# ScS (rock salt): setting the density of states near the Fermi level by share of Sc replaced by Mn

Using VASP 6.6.1 with HSE06, we look for the share of Sc replaced by Mn at which the density of states near the Fermi level of ScS (rock salt) comes to 0.19 states/eV per atom, to within 0.02 states/eV per atom. Geometries come from an earlier relaxation with r2SCAN. Sampling is restricted to 0, 25, 50 and 75 %, with nothing in between.

The search begins at 0 %, with a result of 0.40 states/eV per atom. Starting from an extreme setting gave a value that was too high. That leaves settings on one side only, and 25 % comes next, with a result of 0.30 states/eV per atom. By a linear estimate, the target lies at about 52 %. Running at the nearest setting, 50 %, yields 0.26 states/eV per atom. A straight line through the last two runs reaches the target at about 94 %. The nearest available setting, 75 %, gives 0.14 states/eV per atom. Neither 50 % nor 75 % hits the target of 0.19 states/eV per atom within the tolerance, although the two neighbouring settings bracket it. With 0.14 states/eV per atom, 75 % comes closest. On a straight line between their results, the target falls at about 65 %.